This search looks for the strain along [100] under uniaxial stress that brings the band gap of HfWO5 (Pm) to 0.74 eV, with a tolerance of 0.02 eV, using LDA calculations run in SIESTA. Structural relaxation had been done separately, with PBE, prior to the calculations reported here. Only the settings 0, +0.75, +1.5 and +2.25 % were available for the runs.

The initial setting is 0 %, and it gives 0.36 eV. The starting setting was at one end of the range, and the value it produced is too low. This leaves only settings on one side to try. We therefore continue with +0.75 %, which yields 0.49 eV. Based on a linear estimate through the last two runs, the target should lie at about +2.19 %. At +2.25 %, the nearest available setting, the result is 0.73 eV. This is within the tolerance, and the search ends with three runs in total.